Which of 9 crystals that contain oxygen has a band gap of 2.24 eV, within 0.10 eV? The band gap is calculated with PBE+D3(BJ) in the unnamed code, one candidate at a time.

Known in advance is the mean atomic mass of each candidate, as listed here:

| candidate | structure | mean atomic mass (u) |
|---|---|---|
| LaTaNO2 | Imma | 73 |
| SiO2 | CdI2 type | 20 |
| TiO2 | Pbca | 27 |
| InMoSbO6 | P2_12_12 | 48 |
| H2C2O | P-1 | 8 |
| In2CdO4 | spinel | 58 |
| CrO2 | P-6m2 | 28 |
| SnO | CsCl type | 67 |
| SrTiO3 | cubic perovskite | 37 |

For crystals that contain oxygen, the mean atomic mass and the band gap mostly move in opposite directions in earlier results, with a higher mean atomic mass going with a smaller band gap. The choice below follows this.

1. We start with CrO2. Its band gap comes out as 0.21 eV.
2. With the value below the target, SiO2 is chosen for its lower mean atomic mass of 20 u. It yields 6.16 eV.
3. Taking a straight line through the last two points, the target falls at a mean atomic mass of about 25 u. Nearest among the rest is TiO2 at 27 u, giving 2.30 eV.

The search among the candidates therefore ends with this crystal, whose result lies within the tolerance.